Target: a maximum zone-centre phonon frequency without LO shift of 838.22 cm⁻¹ within 20.00 cm⁻¹, among 11 crystals of four elements. Each candidate was calculated individually with PBEsol using VASP 6.6.1.

The table below lists the bulk modulus of each candidate as known from earlier calculations.

| candidate | structure | bulk modulus (GPa) |
|---|---|---|
| ScAgTeS | Pmm2 | 54.1 |
| AlIn2AsP2 | Cm | 68.8 |
| HfWN2O2 | Pc | 238.5 |
| HfPdRuSi2 | I-4m2 | 202.3 |
| Sr2NbAlO6 | Fm-3m | 180.6 |
| ScAlIn2N4 | Cm | 198.1 |
| MgTiGaIr | F-43m | 161.3 |
| ScV2BrN2 | P-6m2 | 163.6 |
| Cd2HgTe2S | P3m1 | 45.6 |
| Li5GaTeN2 | P4/mmm | 40.2 |
| NaMg2AlSe4 | I-42m | 38.8 |

For crystals of four elements, earlier results indicate that the maximum zone-centre phonon frequency without LO shift tends to be higher when the bulk modulus is higher. This was used to select the next candidate. Starting with Cd2HgTe2S, the maximum zone-centre phonon frequency without LO shift comes out as 244.60 cm⁻¹. The value lies below the target. HfWN2O2, whose bulk modulus is higher at 238.5 GPa, was calculated next and gives 841.69 cm⁻¹. With this result within the tolerance, the search is complete. It required two runs.